Which of 15 crystals that contain zirconium has a formation energy of -2.44 eV/atom, within 0.10 eV/atom? We calculate the formation energy for one candidate at a time with SevenNet-0 in SevenNet 0.13.0. We already know the mean atomic mass of each candidate, collected in the table below.

```
candidate             mean atomic mass (u)
ZrTiN2 (P4/mmm)                         42
ZrHf2NbO8 (Pmm2)                        56
ZrNi2Sb (Heusler)                       83
SrZrAl2O6 (Imm2)                        33
Ba2SrZr3O9 (Cmmm)                       52
ZrO2 (P2_1/c)                           41
Zr3HfO8 (P1)                            48
ZrHfS2O2 (Cmmm)                         61
ZrHf2SiC4 (P3m1)                        66
ZrS2 (Fd-3m)                            52
LuZrHf2 (Pmm2)                         156
ZrTiW2Si4 (Pmm2)                        77
Ba4ZrHfTi2O12 (Amm2)                    55
Ba4ZrO6 (R-3c)                          67
Zr3HfSi4 (Pm)                           71
```

Looking at earlier results for crystals that contain zirconium, a higher mean atomic mass usually comes with a higher formation energy. The search makes use of this.

Starting with ZrO2, the calculation gives -3.38 eV/atom.

The value falls short, so we move to ZrHf2SiC4, with a higher mean atomic mass of 66 u, and obtain -0.24 eV/atom.

From a linear estimate based on the last two results, the target lies at a mean atomic mass of about 48 u. Among those left, Zr3HfO8 is nearest (48 u) and gives -3.43 eV/atom.

A straight line through the last two results puts the target at a mean atomic mass of about 54 u. Of the remaining candidates, Ba4ZrHfTi2O12 (55 u) comes closest, and it gives -3.23 eV/atom.

Since the result is below the target, the next candidate should have a higher mean atomic mass. We pick ZrHfS2O2 (61 u), which gives -2.38 eV/atom.

This crystal fits the target of -2.44 eV/atom, which ends the search.